Search over biaxial strain in the (001) plane for a given volume per atom of Ga2Cd3SnO8 (Cm)

The aim is to find the biaxial strain in the (001) plane at which the volume per atom of Ga2Cd3SnO8 (Cm) reaches 12.56 Å³, to within 0.02 Å³. This is answered with LDA calculations in VASP 6.6.1. The available runs are restricted to -1.2, 0, +1.2 and +2.4 %.

Run one is made at 0 % and gives 12.46 Å³. The value so far is too low. Since stretching a crystal usually gives it more volume, the next setting lies on the side this indicates, and +1.2 % gives 12.57 Å³. That lies within tolerance of the target of 12.56 Å³, and the search stops after two runs. An interpolation between runs places the exact value of 12.56 Å³ at around +1.09 %.